# Selecting from crystals that contain tantalum by formation energy

The question is which of 12 crystals that contain tantalum comes within 0.100 eV/atom of a formation energy of -0.684 eV/atom. Calculations with PBE in GPAW check one candidate at a time.

The table gives the known mean atomic mass of each candidate.

```
candidate	mean atomic mass (u)
Ti3TaSi4 (Fmmm)	55
TiTa2Si6 (C222)	64
KNaTaNbO6 (Pmm2)	43
TaMo (Cmmm)	138
TaAl3 (I4/mmm)	65
TaTe4 (P4/mcc)	138
TaVRu2 (P4/mmm)	109
Ta3NbO10 (Pmm2)	57
TaVMo (P3m1)	109
TaNb (P4/nmm)	137
Ta2VAl9 (Fmmm)	55
TaMoN2 (P-3m1)	76
```

For crystals that contain tantalum, earlier results link a higher mean atomic mass to a higher formation energy in most cases. The search uses this to pick candidates.

The first candidate is KNaTaNbO6, with a formation energy of -2.576 eV/atom.

The result falls short of the target. We move to a higher mean atomic mass and pick TaVMo (109 u), which gives -0.055 eV/atom.

That is too high, so the next candidate has a lower mean atomic mass: TaMoN2, at 76 u. It gives -0.659 eV/atom.

This is the crystal sought. The search takes three runs in all.